Pressure as a control on the mean nearest-neighbour distance of Hf2WMoN4 (C2/m)

Which pressure gives Hf2WMoN4 (C2/m) a mean nearest-neighbour distance of 2.2077 Å, within 0.0005 Å, is the question here, and calculations with PBE in CP2K 2026.2 settle it. Only the settings 0, 1.5, 3 and 4.5 GPa enter the calculations, so the answer must come from among them.

The first run, at 4.5 GPa, gives 2.2041 Å. The search now has a value that is too low. Because pressure usually brings the atoms closer together, it turns to 3 GPa, and this run produces 2.2074 Å. With this result inside the tolerance, the search concludes.